The aim here is to find the pressure that gives Mn2Ga5 (P4/mbm) a mean nearest-neighbour distance of 2.534 Å, within 0.005 Å. All runs use PET-OMat-S, in UPET 0.3.1. Runs are available only at 0, 3, 6 and 12 GPa.

Starting at 6 GPa, the value is 2.573 Å. So far the value is too high. It is known that pressure usually brings the atoms closer together. The search therefore moves to 12 GPa, which gives 2.533 Å. The result is close enough to the target. The search took two runs.